This section seeks the pressure that brings the volume per atom of ZrHfO4 (Pc) to 10.702 Å³, within 0.050 Å³. The calculations are done with PBEsol in Quantum ESPRESSO 7.5. Within this work, runs are possible at 0, 4, 8, 12 and 16 GPa and at no other settings.

The first run, at 0 GPa, gives 11.519 Å³.

It is known that pressure lowers the volume per atom. With the present value too high, the next run therefore uses 4 GPa, which yields 11.239 Å³.

Drawing a straight line through the last two results puts the target at about 11.7 GPa, so the next run is at 12 GPa, the nearest setting available. It gives 10.686 Å³.

The tolerance is satisfied at this point, which concludes the search.

Gathered here, in order of execution, are all the runs discussed in the preceding paragraphs.

```
pressure (GPa)  volume per atom (Å³)
0                             11.519
4                             11.239
12                            10.686
```